**Pressure required for a given volume per atom of VSi5C6 (P-4m2)**

This memo describes a search for the pressure at which VSi5C6 (P-4m2) has a volume per atom of 10.206 Å³, with a tolerance of 0.020 Å³. The calculations use PBEsol in SIESTA 5.4.2. Only the following settings can be evaluated: 0, 2.5, 5, 7.5 and 10 GPa.

The first run, at 0 GPa, gives 10.665 Å³. The value so far is too high. Since pressure lowers the volume per atom, the next run uses 2.5 GPa, which gives 10.543 Å³. Using a linear estimate from the last two runs, the target lies at about 9.4 GPa. The nearest available setting, 10 GPa, gives 10.211 Å³. This meets the tolerance, and the search is complete after three runs.